**Crystals that contain bromine screened by Debye temperature**

The question is which of 11 crystals that contain bromine reaches a Debye temperature of 299.93 K to within 8.00 K. Candidates are calculated one after another with PET-OMat-S in UPET 0.3.1. Below is the known mean atomic mass of every candidate.

| candidate | structure | mean atomic mass (u) |
|---|---|---|
| La3ScBr3 | Pm-3m | 100.2 |
| Ni2SbBr | P-4m2 | 79.8 |
| Ca2PBr | R-3m | 47.8 |
| Sr4H4BrCl3 | I4mm | 45.1 |
| Cs3SbAsBr9 | P3m1 | 93.9 |
| CsPbBr3 | cubic perovskite | 116.0 |
| Rb2WBr6 | Fm-3m | 92.7 |
| LiCuBrCl | Pm | 46.5 |
| NaBr | rock salt | 51.4 |
| Cs2Ag2IBr5 | Fmm2 | 100.8 |
| Cs2AgSbBr6 | Fm-3m | 97.5 |

For crystals that contain bromine, previous results show that the Debye temperature is mostly lower where the mean atomic mass is higher. The next candidate is chosen with this in mind.

Candidate 1: Rb2WBr6. Result: 100.77 K.

Too low. Moving to a lower mean atomic mass, the search takes Sr4H4BrCl3, whose mean atomic mass is 45.1 u, and obtains 297.63 K.

This is the crystal that was sought, and the search ends.